Which of the 10 crystals of space group P-3m1 has a density of 3.656 g/cm³? A result within 0.300 g/cm³ is accepted, and the density is obtained for each candidate separately from r2SCAN calculations in the unnamed plane-wave code. Below, each candidate is listed together with its known mean atomic mass.

<table>
<tr><th>candidate</th><th>mean atomic mass (u)</th></tr>
<tr><td>LaGa2BiO6</td><td>58.33</td></tr>
<tr><td>TiTaAlC</td><td>66.95</td></tr>
<tr><td>TiAl</td><td>37.42</td></tr>
<tr><td>RhRu</td><td>101.99</td></tr>
<tr><td>HfW2C3</td><td>97.03</td></tr>
<tr><td>NaVS2</td><td>34.51</td></tr>
<tr><td>ZrTaN2</td><td>75.05</td></tr>
<tr><td>SrSi2Sn2</td><td>76.24</td></tr>
<tr><td>InAlN2</td><td>42.45</td></tr>
<tr><td>SrCaO2</td><td>39.92</td></tr>
</table>

The selection is guided by earlier results for crystals of space group P-3m1, in which a higher mean atomic mass mostly accompanies a higher density. SrCaO2 is calculated first. The result is 4.333 g/cm³. As the result is too high, NaVS2 is taken next, its mean atomic mass of 34.51 u being lower. The calculation gives 3.140 g/cm³. Drawing a straight line through the two most recent results places the target near a mean atomic mass of 36.85 u. The candidate closest to this is TiAl (37.42 u), which yields 3.731 g/cm³. Since the target of 3.656 g/cm³ is met within the tolerance, this crystal is taken as the answer.